I was looking for one among 14 crystals of four elements with a minimum optical phonon frequency of 54.99 cm⁻¹, to within 4.00 cm⁻¹. Each candidate was calculated in turn in UPET using PET-OMat-S. I started from the bulk modulus values that earlier calculations had produced for the candidates:

| candidate | bulk modulus (GPa) |
|---|---|
| TiAlCoIr (P4mm) | 185.06 |
| BaSrIn4As4 (P-3m1) | 40.66 |
| TiCoPtMo (F-43m) | 195.41 |
| Sc2Cu2SeS3 (C2) | 66.80 |
| Ta2NbPO10 (Cm) | 129.43 |
| NbAlCuRh (P4mm) | 166.68 |
| NbW4Si7Ge3 (Cm) | 191.66 |
| Y2AgAuSb4 (P-4m2) | 67.38 |
| Pd7IrSi6Ge2 (Pm) | 143.50 |
| TiCoNi2Si2 (Pmc2_1) | 170.63 |
| Ti8Al2C3N3 (P3m1) | 178.09 |
| Hf3Nb2Mo3N8 (Pm) | 266.73 |
| CaMnBiAs (I4/mmm) | 43.85 |
| FeNiC2O6 (R-3) | 114.08 |

Earlier results for crystals of four elements showed that those with a higher bulk modulus mostly had a higher minimum optical phonon frequency, so I used that to guide the choice.

1. First I calculated NbAlCuRh. Its minimum optical phonon frequency was 136.69 cm⁻¹.
2. The result was above the target, so the next candidate needed a lower bulk modulus. I chose CaMnBiAs (43.85 GPa), which gave 39.68 cm⁻¹.
3. A linear estimate from the previous two results put the target at a bulk modulus near 63.23 GPa. Next was Sc2Cu2SeS3, whose bulk modulus of 66.80 GPa was the closest left, and it came out at 55.67 cm⁻¹.

That matched the target of 54.99 cm⁻¹ within the tolerance, which made this crystal the answer.